For Ac (fcc) we search for the share of Ac replaced by La that gives a Debye temperature of 112.0 K within 3.0 K. Each run is a PET-OMat-S calculation in UPET 0.3.1. Calculations can be done at 0, 25, 50, 75 and 100 %, and at no other setting.

Our first setting is 75 %. It gives 119.2 K. That is too high, and a single run does not tell us which way to go, so we make a second run at 50 %. It gives 112.0 K. This is within the tolerance, and the search is complete after two runs.